Target minimum direct gap within crystals of space group Cm

The question is which of 11 crystals of space group Cm reaches a minimum direct gap of 4.279 eV, within 0.030 eV. Candidates are calculated one after another using r2SCAN in VASP 6.6.1. The crystal structures had been relaxed with PBE before these calculations.

Known mean atomic mass of each candidate:

```
candidate	mean atomic mass (u)
Ga3SbAsP	73
AlGa2SbAs2	73
AlGa2InP4	51
ScAl3N4	23
AlGa3As3P	61
Si13Ge3	36
In2Cd3SiO8	52
Y2GaInN4	52
Cd2SeS	84
Al5GaAs6	55
AlGa3In2P6	54
```

Guide for the choice: in earlier results for crystals of space group Cm, mean atomic mass and minimum direct gap mostly move in opposite directions, a higher mean atomic mass with a smaller minimum direct gap.

Al5GaAs6 is calculated first and gives 1.508 eV. To raise the result, the next crystal has a lower mean atomic mass: ScAl3N4, at 23 u. Its calculation gives 4.299 eV. This is the crystal sought, and the search ends.